### Lattice parameter b of NaCoF4 (Cmmm) as a function of share of F replaced by O

The task is to locate the share of F replaced by O for which the lattice parameter b of NaCoF4 (Cmmm) equals 7.1201 Å, with a tolerance of 0.0030 Å. All runs use PBEsol in Quantum ESPRESSO 7.5. Calculations are available only at 0, 6.25, 12.5 and 25 %, so the question can be answered only for these settings.

A first calculation is made at 25 % and gives 7.0827 Å.

Because the opening run at the extreme end of the range already produced a value below the target, the search could move in one direction only. At 12.5 % the result was 7.1107 Å.

The last two runs, joined by a straight line, point to roughly 8.3 %. Since 6.25 % is the nearest setting available, it is calculated next and gives 7.1216 Å.

Since the target of 7.1201 Å is met within the tolerance, the search stops here.